This search finds the biaxial strain in the (001) plane for which the volume per atom of MgNi3C (Pm-3m) equals 11.31 Å³ within 0.02 Å³. Calculations: PBE, VASP 6.6.1. Calculations exist for -1, 0, +1 and +2 % and for no other settings.

At 0 %, the first run gives 11.14 Å³.

Because stretching a crystal usually gives it more volume, a result that is too low calls for a move toward +1 %. That run gives 11.30 Å³. That is close enough to 11.31 Å³. The search stops after two runs.